The question is at which biaxial strain in the (0001) plane the band gap of MgCdTe2 (P3m1) reaches 1.24 eV, within 0.01 eV. Calculations with PBEsol in VASP 6.6.1 answer it. The permitted settings are -1.5, -0.75, 0, +0.75 and +1.5 %. Runs at other settings are not possible.

Run one is at 0 %. It gives 1.28 eV. The value is too high. One run gives no direction. The second run, at -0.75 %, yields 1.30 eV. A straight line through the two latest points reaches the target at roughly +1.50 %. The setting +1.5 % comes closest. The run there gives 1.20 eV. The last two runs define a straight line. It meets the target at about +0.60 %. At +0.75 %, the nearest setting, the value is 1.26 eV. No available setting meets the target of 1.24 eV. The two neighbouring settings +0.75 % and +1.5 % bracket it. Both results fall outside the tolerance. The nearest is +0.75 %, which gives 1.26 eV. Linear interpolation puts the target near +1.00 %.